We search 9 crystals of space group Pm for a band gap of 1.0 eV, within 0.1 eV. Each candidate is calculated in turn with revPBE+D3(BJ) in CP2K 2026.2.

Earlier calculations provide the mean nearest-neighbour distance for all candidates. They are listed here.

```
candidate	mean nearest-neighbour distance (Å)
AlInBiAs	2.586
Cd4Te2SeS	2.626
AlInSbAs	2.556
Zn3CdO4	2.008
AlInPBr	2.517
Hg4Te2SeS	2.647
Si3Ge3N8	1.757
AlGa2InAsP3	2.377
SiGe5N8	1.808
```

Among crystals of space group Pm, earlier results link a larger mean nearest-neighbour distance to a smaller band gap in most cases. We use this to choose. A first calculation on Si3Ge3N8 gives 3.5 eV. Too high. Next is AlInSbAs, whose mean nearest-neighbour distance is larger at 2.556 Å. The result is 0.2 eV. Linear estimate: a mean nearest-neighbour distance of about 2.362 Å. Nearest candidate left: AlGa2InAsP3, with 2.377 Å. Result: 1.0 eV. This meets the target of 1.0 eV. The search ends here.